Finding the biaxial strain in the (001) plane that gives Fe2Co2Ni3Pd (Pmm2) its wanted volume per atom

Calculations with EAM in LAMMPS 22 Jul 2025 tell us at which biaxial strain in the (001) plane the volume per atom of Fe2Co2Ni3Pd (Pmm2) equals 11.826 Å³ within 0.001 Å³. The available runs use 0, +1, +2 and +3 %, and nothing lies in between.

At 0 %, the first calculation yields 11.744 Å³. At this point the value is too low. The next run uses +1 %, because stretching a crystal usually gives it more volume, and it gives 11.794 Å³. A linear estimate from the last two runs puts the target near +1.6 %. We run the nearest available setting, +2 %, and obtain 11.823 Å³. The last step goes the right way but not far enough, so we move on to +3 %. It gives 11.826 Å³. This lies within the tolerance, so the search stops after four runs.